This search looked for the biaxial strain in the (001) plane that brought the in-plane stress of ZrTaCo4Si4 (Cmmm) to 3.14 GPa, within 0.70 GPa, using MS-B86bl calculations in VASP. The calculations could be set up only at the following settings: -1.6, -0.8, +0.8 and +1.6 %.

The first run, at -1.6 %, gave -7.90 GPa. At this point the result was too low. It is known that more stretching needs more tensile stress, so the search moved to -0.8 %. This gave -3.83 GPa. The straight line through the two latest points met the target at about +0.57 %. At +0.8 %, the nearest available setting, the result was 3.63 GPa. The result matched the target of 3.14 GPa within the tolerance, and no further runs were made.